# A target electron affinity among films that contain oxygen

We look among 13 films that contain oxygen for one whose electron affinity is 1.4 eV, to within 0.2 eV. Each candidate is calculated separately with LAK in VASP. Structure relaxation was done separately, with PBEsol. The table lists the band gap of every candidate, taken from earlier calculations.

| candidate | crystal structure | film | band gap (eV) |
|---|---|---|---|
| Y2ScAlO6(11-20) | P-6m2 | 5.3 Å | 3.349 |
| ZrHfO4(010) | P2_1/m | 7.1 Å | 4.082 |
| BaO(001) | rock salt | 16.8 Å | 2.381 |
| SrCO3(001) | Pnma | 12.6 Å | 4.428 |
| BiAsO4(001) | I4_1/a | 11.6 Å | 3.276 |
| SnSiO4(010) | Pc | 5.3 Å | 3.466 |
| Al2O3(0001) | R-3c | 13.0 Å | 5.643 |
| TiGe2O6(001) | C2 | 5.8 Å | 3.185 |
| TiSiO4(110) | Imm2 | 4.9 Å | 0.736 |
| In2O3(110) | C2/m | 6.4 Å | 1.846 |
| Cd2As2O7(110) | C2/m | 16.4 Å | 2.542 |
| MgGe3SnO8(100) | – | 10 Å, Sn at the surface | 4.000 |
| HfO2(001) | P2_1/c | 7.8 Å | 4.709 |

For films that contain oxygen, earlier results point one way: a larger band gap mostly comes with a smaller electron affinity. The choice of candidate follows this. Starting with MgGe3SnO8(100), we get an electron affinity of 2.3 eV. Too high, so we go to a larger band gap: HfO2(001) (4.709 eV), which gives 2.9 eV. The rule of thumb fails for HfO2(001): its result moves away from the target. The band gap is not the whole story, and we keep going. Since that is too high, we pick a crystal with a larger band gap, namely Al2O3(0001) at 5.643 eV. It gives 1.4 eV. That matches the target of 1.4 eV, so this crystal is the one, found after three runs.